Strain along [11-20] under uniaxial stress required for a given band gap of MgZnSe2 (P3m1)

At what strain along [11-20] under uniaxial stress does MgZnSe2 (P3m1) have a band gap of 1.679 eV, within 0.004 eV? Calculations with PBE in SIESTA 5.4.2 answer this. Runs exist for 0, +0.75, +1.5 and +2.25 % only.

A first calculation at +0.75 % returns 1.651 eV. Too low, and with only one point the trend is unknown. A run at +2.25 % gives 1.597 eV.

On a straight line through the previous two results the target falls at about -0.03 %. Running at 0 %, the nearest setting, gives 1.681 eV. That result meets the target of 1.679 eV within the tolerance, so no further runs are needed.